# Selection of crystals that contain tantalum by volume per atom

Which of 11 crystals that contain tantalum has a volume per atom of 8.040 Å³, within 0.200 Å³? The volume per atom is calculated for one candidate at a time with MACE-MPA-0 in MACE 0.3.16.

The table below gives the known mean atomic mass of every candidate.

| candidate | mean atomic mass (u) |
|---|---|
| K3Ta2NbO9 (P4/mmm) | 47.74 |
| Sr2HfTaO6 (I4/m) | 63.07 |
| Ta2CoO6 (C2/m) | 57.43 |
| TaMn2B6 (P6/mmm) | 39.52 |
| TaCu3 (Cu3Au type) | 92.90 |
| TaNbTl6Se8 (P-43m) | 133.24 |
| Ta3W3N4 (P4mm) | 115.04 |
| TiTa2Nb2C5 (R-3m) | 65.56 |
| Ta3Mo2 (Fmmm) | 146.95 |
| Ta2Nb3C5 (C2/m) | 70.07 |
| TaInPb2O6 (P4/mmm) | 80.62 |

Among crystals that contain tantalum, those with a higher mean atomic mass mostly have a larger volume per atom. The search uses this as a guide.

K3Ta2NbO9 is calculated first. It gives 13.177 Å³.

The result is above the target. The next candidate should have a lower mean atomic mass. TaMn2B6, at 39.52 u, gives 8.056 Å³.

The crystal meets the target. No further candidates are needed.